To locate the biaxial strain in the (0001) plane that brings the band gap of LuBO3 (R-3c) to 5.636 eV (tolerance 0.010 eV), we carried out a series of r2SCAN+D3(BJ) calculations with VASP. These calculations were performed on structures relaxed earlier with r2SCAN. Calculations are available only at the following settings: -2, -1, 0, +1 and +2 %.

The search started at +1 % with a result of 5.756 eV.

As the result lies above the target and a single run does not indicate which way to proceed, we tried -1 %, which gives 5.633 eV.

The result is within the tolerance, so no further runs were required.